The aim is to find, among 13 films with (11-20) faces, one with an ionisation energy of 6.1 eV, within 0.1 eV. Candidates are calculated one at a time with HSE06 in VASP 6.6.1. PBEsol was used beforehand to relax the crystal structures.

From earlier calculations, the band gap is known for every candidate:

<table>
<tr><th>candidate</th><th>crystal structure</th><th>film</th><th>band gap (eV)</th></tr>
<tr><td>B3BiSbAs(11-20)</td><td>P3m1</td><td>7.3 Å</td><td>0.88</td></tr>
<tr><td>CsRb3CuIrC4(11-20)</td><td>P3m1</td><td>5.5 Å</td><td>0.50</td></tr>
<tr><td>GaCuTeS(11-20)</td><td>R3m</td><td>7.9 Å</td><td>1.61</td></tr>
<tr><td>Zn3Cd2Se2S3(11-20)</td><td>R3m</td><td>6.0 Å</td><td>3.17</td></tr>
<tr><td>Al2PN(11-20)</td><td>R3m</td><td>3.5 Å</td><td>3.60</td></tr>
<tr><td>ScGaHgO4(11-20)</td><td>R3m</td><td>8.3 Å</td><td>2.88</td></tr>
<tr><td>Sn2TeSe(11-20)</td><td>R-3m</td><td>4.3 Å</td><td>1.52</td></tr>
<tr><td>Na2BiSbS4(11-20)</td><td>–</td><td>8 Å, Sb at the surface</td><td>2.40</td></tr>
<tr><td>ScGaN2(11-20)</td><td>P3m1</td><td>5.0 Å</td><td>2.61</td></tr>
<tr><td>AlGa2As3(11-20)</td><td>P3m1</td><td>6.0 Å</td><td>0.82</td></tr>
<tr><td>Cd2TeS(11-20)</td><td>P3m1</td><td>6.5 Å</td><td>2.64</td></tr>
<tr><td>Al2TeC(11-20)</td><td>R3m</td><td>7.2 Å</td><td>1.49</td></tr>
<tr><td>GaTlAsP(11-20)</td><td>R3m</td><td>4.1 Å</td><td>1.88</td></tr>
</table>

The choice is guided by earlier results for films with (11-20) faces: those with a larger band gap mostly have a higher ionisation energy.

For the first candidate, Al2TeC(11-20), the result is 5.1 eV. Na2BiSbS4(11-20) follows, as its band gap of 2.40 eV is larger and the last result was too low. The result is 5.3 eV. Since the result is too low, ScGaHgO4(11-20) is chosen for its larger band gap (2.88 eV). It gives 7.0 eV. Drawing a straight line through the last two results points to a band gap of about 2.63 eV. Cd2TeS(11-20), with 2.64 eV, is nearest among those left and gives 6.1 eV. That value lies within the tolerance, and the search among crystals ends here after four runs.